Goal: find the pressure that brings the maximum zone-centre phonon frequency without LO shift of ScAl2InN4 (P3m1) to 753 cm⁻¹, give or take 2 cm⁻¹. Method: PBE, code: VASP. The setup allows runs at 0, 3, 6 and 9 GPa and at nothing in between.

The first run, at 0 GPa, gives 736 cm⁻¹. Because the first run already used an extreme setting and its value was too low, the search can only move in one direction. We tried 3 GPa next, which gives 752 cm⁻¹. This is within the tolerance, and the search is complete after two runs.